### HfTiCN (P4/mmm): minimum optical phonon frequency against biaxial strain in the (001) plane

At which biaxial strain in the (001) plane does the minimum optical phonon frequency of HfTiCN (P4/mmm) reach 175.2 cm⁻¹, within 0.8 cm⁻¹? Calculations with MACE-MPA-0 in MACE answer this. The runs are limited to 0, +0.75, +1.5 and +2.25 %.

We start at 0 %. The result is 184.1 cm⁻¹.
The first run sat at the edge of the available settings. Its value came out too high. All remaining candidates lie on one side, and +1.5 % is next. It yields 174.7 cm⁻¹.
The tolerance is met, so the search ends. It took two runs in total.
An interpolation between the runs puts exactly 175.2 cm⁻¹ at roughly +1.420 %.